**Band gap of ScAl2InN4 (P3m1) as a function of strain along [0001] under uniaxial stress**

We look for the strain along [0001] under uniaxial stress that brings the band gap of ScAl2InN4 (P3m1) to 2.866 eV. A deviation of 0.010 eV is allowed. The method is G0W0@PBEsol, in VASP. The geometries used here were relaxed with another method, PBEsol. The available settings are -3, -2, -1 and 0 %, and no others.

The calculation at 0 % comes first. It gives 2.791 eV. The first value was too low, and it came from an end setting. Only one direction is open. The next run uses −1 % and gives 2.866 eV. The value lies within the tolerance, so we stop.